Screening crystals that contain aluminium by volume per atom

The question is which of 12 crystals that contain aluminium has a volume per atom of 20.4 Å³, within 0.7 Å³. The volume per atom is calculated with PET-OMat-S in UPET, one candidate at a time. For every candidate, the mean atomic mass is already available. The list follows.

```
candidate          mean atomic mass (u)
Al2GaInN4 (P1)                     36.8
AlGa2BAs2N2 (Pm)                   44.4
Y2AlInN4 (P3m1)                    47.0
Al3In5P8 (C2/m)                    56.4
La2AlPt3 (R-3m)                   148.3
Li2AlGaTe4 (Pc)                    77.6
YAl2N3 (Cm)                        30.8
TiNbAl2Cu4 (Pmm2)                  56.1
AlIn3AsP3 (Pm)                     67.4
AlSbAs2 (Pmn2_1)                   74.6
AlCoCuPt (P4mm)                    86.1
AlGa2Sb2P (I-4m2)                  73.5
```

Among crystals that contain aluminium, a higher mean atomic mass usually goes with a larger volume per atom. The search uses this to pick the next candidate.

1. First, Al2GaInN4 is calculated. It gives 12.1 Å³.
2. This is too low. So a crystal with a higher mean atomic mass is next: AlSbAs2, with 74.6 u. It gives 29.6 Å³.
3. By a straight line through the last two results, the target lies near a mean atomic mass of 54.7 u. The next candidate is TiNbAl2Cu4, with 56.1 u. It gives 14.2 Å³.
4. The linear estimate for the mean atomic mass is about 63.5 u. Of the remaining crystals, AlIn3AsP3 is closest, at 67.4 u. The value is 25.6 Å³.
5. A straight line through the last two results puts the target at a mean atomic mass of about 62.2 u. Of the crystals left, Al3In5P8 comes nearest, with 56.4 u. It gives 20.0 Å³.

This crystal is the one that was searched for.